Screening crystals that contain tin for a given effective hole mass

We have 9 crystals that contain tin and want one with an effective hole mass of 1.52 mₑ, give or take 0.09 mₑ. The effective hole mass is calculated with PBE, using the unnamed plane-wave code, for one crystal at a time.

The table below lists the minimum direct gap of each candidate, taken from earlier calculations.

\begin{tabular}{lr}
\hline
candidate & minimum direct gap (eV) \\
\hline
TiPtSn (half-Heusler) & 1.45 \\
Ti2Sn3O10 (P-42\_1m) & 1.51 \\
Ge2Sn3O10 (Cmmm) & 0.68 \\
MgZnSn2O6 (R3) & 1.98 \\
SrSn2PbO6 (I-42m) & 1.74 \\
CdSnPb4Te6 (P-3m1) & 0.66 \\
Si14GeSn (P-4m2) & 0.33 \\
HfSi2SnO8 (I-4m2) & 2.62 \\
MgZn2Sn3O6 (P3m1) & 0.78 \\
\hline
\end{tabular}

We can use what is known about crystals that contain tin. In earlier results, those with a larger minimum direct gap mostly had a larger effective hole mass, and we choose the next candidate accordingly.

The search starts at MgZn2Sn3O6, and the effective hole mass we obtain is 1.42 mₑ. To bring the result up, we pick a crystal with a larger minimum direct gap, namely TiPtSn at 1.45 eV. The calculation gives 0.74 mₑ. This is a reminder that minimum direct gap is only a guide. The result for TiPtSn went the wrong way, and the search goes on. We fell short, so next comes SrSn2PbO6, whose minimum direct gap of 1.74 eV is larger. Its result is 1.51 mₑ. This crystal is the one we were looking for, since its result lies within the tolerance of the target.